Question: at which biaxial strain in its plane does the mean nearest-neighbour distance of MoO2 (single layer) reach 2.06 Å, within 0.01 Å? Calculations with r2SCAN in GPAW 26.7.0 are used to answer it. Runs are available only at 0, +1, +2 and +4 %.

At +1 %, the starting point, the result is 2.03 Å. The value so far is too low. Since stretching a crystal usually moves its atoms apart, the next run moves to +4 %, which gives 2.06 Å. This lies within tolerance of the target of 2.06 Å, and the search ends after two runs.